This section seeks the share of Sb replaced by As at which GaInBiSb (R3m) attains a lattice parameter c of 87.43 Å, to within 0.10 Å, using PET-OMAD-S as implemented in UPET. Calculations are available only at 0, 25, 50, 75 and 100 %, so the answer can be given only in terms of these settings.

The first setting tried is 0 %, which gives 89.35 Å.

With the first run at one end of the range producing a value that was too high, only settings lying on one side were left to examine. Of these, 25 % came next, and the result was 88.75 Å.

The last two runs, joined by a straight line, suggest that the target lies at about 80 %. The next run therefore uses 75 %, the nearest setting available, and gives 87.49 Å.

Since this agrees with the target of 87.43 Å within the tolerance, no further runs are needed.

All of the calculations mentioned in this section are gathered in the following table, which preserves the order in which they were made.

```json
[
  {"share replaced (%)": 0, "c (Å)": 89.35},
  {"share replaced (%)": 25, "c (Å)": 88.75},
  {"share replaced (%)": 75, "c (Å)": 87.49}
]
```